At what strain along [010] under uniaxial stress does the density of Hf3PbSe8 (Cmmm) come to 7.040 g/cm³, within 0.006 g/cm³? Calculations with PBEsol in VASP answer this. The available settings are limited to -1.5, -0.75, 0, +0.75 and +1.5 %.

The first calculation is done at -0.75 %. It comes out at 7.140 g/cm³. Our current value is too high, and stretching a crystal usually lowers its density. The search therefore moves to 0 %, which gives 7.109 g/cm³.

A straight line through the last two runs reaches the target at about +1.67 %. The nearest setting available is +1.5 %, which gives 7.043 g/cm³. The result falls within the tolerance, so the search is finished after three runs.

The following table gathers every run described so far, listed in the order they were made.

```
strain (%)  density (g/cm³)
-0.75                 7.140
0                     7.109
1.5                   7.043
```